Calculations with PET-OMAD-S in UPET are used to answer one question: at which biaxial strain in the (0001) plane does CdHgSeS (P3m1) reach a maximum zone-centre phonon frequency without LO shift of 256.9 cm⁻¹, within 0.5 cm⁻¹? The available settings are limited to -3, -2, -1 and 0 %. Other settings cannot be computed.

Our first run is at -2 %. It yields 262.7 cm⁻¹. We are above the target so far. To learn which way to go, we calculate at -1 % as well, which gives 257.0 cm⁻¹. This meets the target of 256.9 cm⁻¹ within the tolerance. The search took two runs.